## Searching crystals that contain silicon for a given minimum direct gap

I ask which of 15 crystals that contain silicon has a minimum direct gap of 1.853 eV, within 0.200 eV, and calculate the minimum direct gap for one candidate at a time with LAK in VASP. Before these calculations I relaxed the crystal structures with a different method, PBEsol. Known beforehand is the mean atomic mass of each candidate. It is listed here.

```
candidate   structure  mean atomic mass (u)
SnSiO4         I4_1md                 35.13
Si2Sn           P-3m1                 58.29
SnSiO4             Pc                 35.13
Ti3SiO8          P2/m                 24.97
TiSi3O8          Cmmm                 21.68
ZrSi4C5           R3m                 26.36
Si5Sn           I-4m2                 43.19
HfSiGe2           R3m                 87.96
TiSiO4             P2                 23.32
TiSiC2          P-4m2                 24.99
Si7Sn           P-43m                 39.41
Si6GeSnO16         C2                 25.66
HfSi2O6          C222                 36.74
HfSiGe2          P3m1                 87.96
ZnSiO3             Cm                 28.29
```

I choose candidates with the help of earlier results for crystals that contain silicon: in these, the mean atomic mass and the minimum direct gap mostly move in opposite directions, so a higher mean atomic mass points to a smaller minimum direct gap.

I start with TiSiO4 and obtain 4.640 eV.

To bring the value down I take Si2Sn, whose mean atomic mass of 58.29 u is higher. It yields 0.489 eV.

A straight line through the last two results puts the target at a mean atomic mass of about 46.80 u. Of the candidates left, Si5Sn comes nearest with 43.19 u, and it gives 0.782 eV.

Since the result lies below the target, I choose a candidate with a lower mean atomic mass. It is ZnSiO3 (28.29 u), and the result is 1.798 eV.

This crystal fits 1.853 eV, and it ends the search after four runs.